**Locating the share of Sb replaced by Si at which HgGeSb2 (R3m) reached the desired lattice parameter c**

The question was at which share of Sb replaced by Si the lattice parameter c of HgGeSb2 (R3m) would reach 21.67 Å, within 0.03 Å. Calculations with LDA in SIESTA 5.4.2 were used to answer it. Calculations could be performed at 0, 7.14, 12.5 and 25 %, and at these settings alone.

At 0 %, the first calculation yielded 21.61 Å. A value that was too low came from the first run, which had used the outermost setting. This left settings on a single side, and the run with 12.5 % that came next gave 21.94 Å. Since the results at 0 % and 12.5 % lay on either side of the target, 7.14 % was chosen next, between them. The value there was 21.75 Å. The results for 0 % and 7.14 %, two neighbouring settings, bracketed the target of 21.67 Å without either lying within the tolerance, so no setting was found. The closest result, 21.61 Å, came from 0 %. A linear estimate put the crossing at about 3.1 %.